We want the pressure at which Zr3NbO8 (I4/mmm) has a lattice parameter c of 10.113 Å, within 0.004 Å. To find it, runs are made with PBE in the unnamed plane-wave code. Calculations can be run only at the following settings: 0, 1.5, 3, 4.5 and 6 GPa.

The first run, at 0 GPa, gives 10.175 Å. The value so far is too high. Since pressure usually shortens the lattice parameters, the next setting to try is 3 GPa, which gives 10.134 Å. The last two points, joined by a straight line, reach the target at about 4.5 GPa. The closest available setting, 4.5 GPa, gives 10.114 Å. Since this is close enough to 10.113 Å, the search ends at this point.